### Screening of crystals that contain gallium for a target mean nearest-neighbour distance

The aim was to identify, among 14 crystals that contain gallium, a crystal whose mean nearest-neighbour distance equals 2.635 Å to within 0.030 Å. Calculations at the MACE-MPA-0+D3(BJ) level were run with MACE for one candidate at a time. The mean atomic mass, already known for each candidate, is listed in the following table.

<table>
<tr><th>candidate</th><th>mean atomic mass (u)</th></tr>
<tr><td>GaIn3Se4 (Pm)</td><td>91</td></tr>
<tr><td>Al3GaSbAs3 (Cm)</td><td>62</td></tr>
<tr><td>Sr2TaGaO6 (I4/m)</td><td>52</td></tr>
<tr><td>AlGa5Sb4As2 (C2)</td><td>84</td></tr>
<tr><td>ScGa2InO6 (Cm)</td><td>40</td></tr>
<tr><td>Al3GaO6 (R32)</td><td>25</td></tr>
<tr><td>GaIn3P4 (Pm)</td><td>67</td></tr>
<tr><td>AlGaCu2Se2S2 (C2)</td><td>56</td></tr>
<tr><td>GaInSeS (Pm)</td><td>74</td></tr>
<tr><td>Y2GaInN4 (R3m)</td><td>52</td></tr>
<tr><td>Ga6SbAs2P3 (Cm)</td><td>65</td></tr>
<tr><td>GaSbTeSe2 (R3m)</td><td>95</td></tr>
<tr><td>GaInSe2 (Pm)</td><td>86</td></tr>
<tr><td>AlGa5Sb6 (C222)</td><td>92</td></tr>
</table>

In earlier results for crystals that contain gallium, candidates with a higher mean atomic mass mostly showed a larger mean nearest-neighbour distance as well. The search is directed accordingly.

1. For Al3GaSbAs3, calculated first, the result was 2.471 Å.
2. A result below the target was obtained, so GaInSeS was selected, having a higher mean atomic mass of 74 u. The calculation gave 2.485 Å.
3. Since the last result was too low, a candidate with a higher mean atomic mass was taken. For GaInSe2 (86 u), 2.541 Å was obtained.
4. The value falls short of the target. Accordingly, AlGa5Sb6, whose mean atomic mass is higher at 92 u, was calculated next and yielded 2.651 Å.

This crystal meets the tolerance and is recorded as the result of the search, which required four runs.